## Searching among crystals of space group P-4m2 for a given estimated Vickers hardness

The aim is to identify, among 13 crystals of space group P-4m2, one with an estimated Vickers hardness of 8.1 GPa within 0.2 GPa, and to this end the candidates are calculated one at a time with PBEsol in GPAW. The table below gives the mean nearest-neighbour distance of the candidates, taken from earlier calculations.

```
candidate  mean nearest-neighbour distance (Å)
SiGe3                                     2.42
AlInAs2                                   2.51
Ga3InAs4                                  2.49
Si7Sn                                     2.39
Si7C                                      2.21
Si3Ge                                     2.37
AlInP2                                    2.42
Si11Sn                                    2.38
In2SbP                                    2.64
GaInSb2                                   2.70
Si7Ge                                     2.36
InBSb2                                    2.46
Si3Sn                                     2.43
```

Among crystals of space group P-4m2, a larger mean nearest-neighbour distance has mostly gone together with a lower estimated Vickers hardness in earlier results, which provides a guide for the search.

1. The first crystal calculated is Si7C, which gives 9.9 GPa.
2. Since this is too high, a crystal with a larger mean nearest-neighbour distance is taken next: Si7Ge, with a mean nearest-neighbour distance of 2.36 Å, which gives 9.1 GPa.
3. Drawing a straight line through the two most recent results places the target near a mean nearest-neighbour distance of 2.55 Å, so AlInAs2, the closest of those left at 2.51 Å, is calculated next and yields 4.9 GPa.
4. From a straight line through the last two results, the target should correspond to a mean nearest-neighbour distance of roughly 2.40 Å, and the nearest remaining candidate, Si7Sn with 2.39 Å, gives 8.0 GPa.

The search therefore ends with this crystal, which matches the target of 8.1 GPa after four runs.